Finding the share of Ge replaced by Si for a target lattice parameter a in BeGeAsP (Pm)

This search concerns BeGeAsP (Pm) and its lattice parameter a. The target is 6.51 Å, with a tolerance of 0.01 Å. The setting to vary is the share of Ge replaced by Si, and the runs use PBE in GPAW. The available settings are limited to 0, 25, 50 and 75 %.

The first setting tried is 0 %. The calculation gives 6.54 Å. With the starting setting at the edge of what is available and its result above the target, the search can only proceed in one direction. It moves to 50 %, where the calculation returns 6.48 Å. A straight line through the last two runs reaches the target at about 25 %. The nearest available setting is 25 %. It gives 6.51 Å. The result falls inside the tolerance. The search is complete.